# Choosing the pressure for a target lattice parameter c in Hg4Sn2TeS5 (P3m1)

Our goal here: a lattice parameter c of 19.451 Å for Hg4Sn2TeS5 (P3m1), within 0.010 Å, by choosing the right pressure. All runs are done with r2SCAN in VASP 6.6.1. The settings we are able to run are 0, 0.5, 1 and 2 GPa, and no others.

The first setting is 0 GPa, which gives 19.561 Å.
We know that pressure usually shortens the lattice parameters. With the current value too high, that points towards 0.5 GPa, and the run there gives 19.505 Å.
The linear estimate from the last two runs is about 0.98 GPa. At 1 GPa, the nearest available setting, we get 19.451 Å.
That falls within the tolerance, so the search is finished.

The following table gives each run mentioned so far, in the order in which it was made.

```
pressure (GPa)   c (Å)
0               19.561
0.5             19.505
1               19.451
```